At what biaxial strain in the (001) plane does C (diamond) reach a birefringence of 0.0149, to within 0.0020? Calculations with PBE in VASP 6.6.1 answer this. Any answer must be taken from the settings that can actually be run, which are -0.5, 0, +0.5 and +1 %.

At 0 %, the first value obtained is 0.0000. The value is too low, but one run alone does not tell us which way to move. A second run at -0.5 % gives 0.0145. This is within tolerance. The answer is -0.5 %, where the value is 0.0145, found after two runs.